The task is to find a Debye temperature of 377.92 K, within 20.00 K, among 9 crystals that contain nitrogen. Candidates are calculated one at a time using PBE+D3(BJ) in Quantum ESPRESSO.

For every candidate, the mean atomic mass is known beforehand and given below.

| candidate | mean atomic mass (u) |
|---|---|
| B2PN (Cm) | 16.65 |
| AlN (wurtzite) | 20.49 |
| InN (zinc blende) | 64.41 |
| AlB2PN2 (Cm) | 17.93 |
| ZnSiN2 (R3m) | 30.37 |
| Al2PN (R3m) | 24.74 |
| InN (rock salt) | 64.41 |
| AlBPN (R3m) | 20.69 |
| InN (wurtzite) | 64.41 |

Candidates are chosen using a trend seen in earlier results for crystals that contain nitrogen. Those with a higher mean atomic mass mostly show a lower Debye temperature.

We begin with AlB2PN2, which gives 649.90 K. To bring the value down, the next candidate has a higher mean atomic mass. This is ZnSiN2 at 30.37 u, giving 660.15 K. Against the rule of thumb, ZnSiN2 took the value further from the target. The mean atomic mass alone does not decide the outcome, and we go on. Since the value is above the target, we turn to InN (zinc blende), with a higher mean atomic mass of 64.41 u. It returns 365.37 K. With this, the crystal that was looked for is found.